A crystal with the chosen longitudinal speed of sound among crystals of space group P-43m that contain selenium

Goal: a longitudinal speed of sound of 3.88 km/s, within 0.09 km/s, among 13 crystals of space group P-43m that contain selenium. The longitudinal speed of sound comes from PET-OMat-S calculations in UPET, one candidate at a time. The candidates and their known mean atomic masses are:

```
candidate,mean atomic mass (u)
Rb4MoSe4,83.75
Hg4Te3Se,158.02
Na7LiSe4,40.31
Cd4SeS3,78.10
ZnHg3Se4,122.88
Na3YMgSe4,55.34
Na3SrYSe4,62.38
Cd3HgSe4,106.71
Be4SeS3,26.40
Mg4Se3S,45.77
NaLi7Se4,32.29
Mg3ZnSe4,56.77
CdHg3Se4,128.76
```

Earlier results for crystals of space group P-43m that contain selenium show that those with a higher mean atomic mass mostly have a lower longitudinal speed of sound. This guides the choice of the next candidate.

The calculation for Mg3ZnSe4, the first candidate, gives 4.46 km/s.

Above target. The next choice is Cd4SeS3, with a higher mean atomic mass of 78.10 u, giving 3.92 km/s.

This is the crystal that was looked for, so the search ends here.